Our aim is a mean nearest-neighbour distance of 1.6732 Å for Si2GeSnO8 (P3), within 0.0009 Å, by choosing the pressure. We find the right setting through MACE-MPA-0+D3(BJ) calculations done with MACE. The settings open to us are limited to 0, 2, 4, 6 and 8 GPa, so only these can be considered.

A first run at 0 GPa gives a value of 1.6880 Å. We know that pressure usually brings the atoms closer together. With the current value too high, this points to 4 GPa as the next setting, and the run there gives 1.6785 Å. If we draw a straight line through the last two results, it meets the target near 6.2 GPa. We therefore run at 6 GPa, the closest available setting, and obtain 1.6738 Å. This is within the tolerance, so the search ends here.